We search 11 crystals that contain silver for an elastic constant C12 of 86 GPa, within 2 GPa, calculating one candidate at a time with PET-OMat-S in UPET.

For each candidate, the formation energy from earlier calculations is given in the table.

| candidate | formation energy (eV/atom) |
|---|---|
| VAgP2 (R-3m) | -0.168 |
| CuAgAuSn (P3m1) | 0.029 |
| MgAg2 (cubic Laves) | -0.084 |
| TaCo2Ag (P4/mmm) | 0.097 |
| MnFeAgGe (F-43m) | 0.265 |
| BaAlAg2 (R-3m) | -0.262 |
| Ag2PdSn (P3m1) | -0.063 |
| SrAg2Se2 (P-3m1) | -0.879 |
| Li2NiAg4Pt (R-3m) | -0.107 |
| Al4Ni2AgRh (P4/mmm) | -0.548 |
| Al2NiAg (R3m) | -0.082 |

Earlier results for crystals that contain silver show that those with a higher formation energy mostly have a higher elastic constant C12. This trend guides the choice of candidates.

The first candidate is BaAlAg2, with an elastic constant C12 of 36 GPa. The result falls short of the target. The next candidate therefore has a higher formation energy: MnFeAgGe (0.265 eV/atom), which gives 85 GPa. This crystal satisfies the tolerance and is the one looked for, and the search concludes after two runs.